Search for a specified maximum gap near the Fermi level among point defects in crystals that contain silicon

Calculations with PBE in VASP are used to search 12 point defects in crystals that contain silicon for a maximum gap near the Fermi level of 2.5 eV, within 0.2 eV. One candidate is calculated at a time.

The candidates and their distance to the site's neighbours, as obtained in earlier calculations, are listed in the table below.

| candidate | crystal structure | defect | mean distance to neighbours (Å) |
|---|---|---|---|
| Si4SnC5 | I-4m2 | P-doped, cell of 50 atoms | 2.20 |
| Zr2SiSnO8 | I-4m2 | Al-doped, cell of 48 atoms | 1.77 |
| ZrHfSi2O8 | I-4m2 | B-doped, cell of 48 atoms | 1.50 |
| SiGe | Cm | Sb-doped, cell of 36 atoms | 2.64 |
| Si3GeO8 | Cmmm | Ga-doped, cell of 24 atoms | 1.95 |
| SiO2 | P4_2/mnm | Sn-doped, cell of 48 atoms | 2.00 |
| Si5SnC6 | Cm | Al-doped, cell of 48 atoms | 2.02 |
| HfSi5C6 | Pm | N-doped, cell of 24 atoms | 1.96 |
| RuSi | P2_13 | Mn-doped, cell of 32 atoms | 2.67 |
| MgSiN2 | Pna2_1 | Zn-doped, cell of 32 atoms | 2.09 |
| SiSnC2 | P6_3mc | 25% Bi | 2.53 |
| MgSiO3 | C2/m | Ga-doped, cell of 30 atoms | 2.25 |

Earlier results for point defects in crystals that contain silicon show that those with a larger distance to the site's neighbours mostly have a smaller maximum gap near the Fermi level. This guides the choice of the next candidate. A first calculation, for Al-doped Zr2SiSnO8, gives 3.2 eV. To lower the result, the next crystal has a larger distance to the site's neighbours: Ga-doped Si3GeO8, at 1.95 Å. Its calculation gives 3.3 eV. Against the expected tendency, Ga-doped Si3GeO8 gives a result further from the target. The distance to the site's neighbours evidently does not determine the outcome on its own, and the search proceeds. Since the result exceeds the target, the next candidate should have a larger distance to the site's neighbours. This is Zn-doped MgSiN2 (2.09 Å), which gives 3.8 eV. The calculation for Zn-doped MgSiN2 runs against the rule of thumb, moving the result away from the target. Other influences besides the distance to the site's neighbours must be present. The search continues. With the result too high, a candidate with a larger distance to the site's neighbours is selected, namely Ga-doped MgSiO3 at 2.25 Å. It yields 2.6 eV. The search is therefore complete, with this crystal as the result after four runs.